We searched for the shear strain between [100] and [001] that brings the Fermi velocity of Al2Rh (P4/mmm) to 7.02 ×10⁵ m/s within 0.01 ×10⁵ m/s, using RPBE in GPAW. The possible settings are 0, +2.25, +4.5 and +6.75 %, and no others.

First result: 7.11 ×10⁵ m/s, at 0 %. With the first run at an extreme setting and its value too high, the search can only continue to one side. +2.25 % gives 7.08 ×10⁵ m/s. A straight line through the last two runs reaches the target near +6.8 %. The nearest available setting, +6.75 %, gives 6.95 ×10⁵ m/s. From a straight line through the last two runs, the estimate is +4.3 %. The run at +4.5 %, nearest to it, gives 7.02 ×10⁵ m/s. The target, 7.02 ×10⁵ m/s, is met within tolerance, and the search ends.

The table lists every run above in order.

```
strain (%)	mean Fermi velocity (×10⁵ m/s)
0	7.11
2.25	7.08
6.75	6.95
4.5	7.02
```